# Protocol: selecting one of the crystals with the rutile structure by its density

Which of 10 crystals with the rutile structure has a density of 5.226 g/cm³, within 0.200 g/cm³? I calculate the density candidate by candidate with PET-MAD-S 1.6 in UPET 0.3.1.

For every candidate I already have the mean atomic mass:

```json
[
  {"candidate": "PbF2", "mean atomic mass (u)": 82},
  {"candidate": "Rb2O", "mean atomic mass (u)": 62},
  {"candidate": "RuSe2", "mean atomic mass (u)": 86},
  {"candidate": "Ag2B", "mean atomic mass (u)": 76},
  {"candidate": "WO2", "mean atomic mass (u)": 72},
  {"candidate": "IrS2", "mean atomic mass (u)": 85},
  {"candidate": "RuS2", "mean atomic mass (u)": 55},
  {"candidate": "ZrO2", "mean atomic mass (u)": 41},
  {"candidate": "TiS2", "mean atomic mass (u)": 37},
  {"candidate": "Zr2N", "mean atomic mass (u)": 65}
]
```

Guide for the search: among crystals with the rutile structure, earlier results show that a higher mean atomic mass mostly comes with a higher density.

I begin with TiS2 and obtain a density of 3.186 g/cm³. With the result below the target, I go to a higher mean atomic mass and calculate RuS2 (55 u). It gives 5.250 g/cm³. This crystal is the one I was looking for, so the search ends here.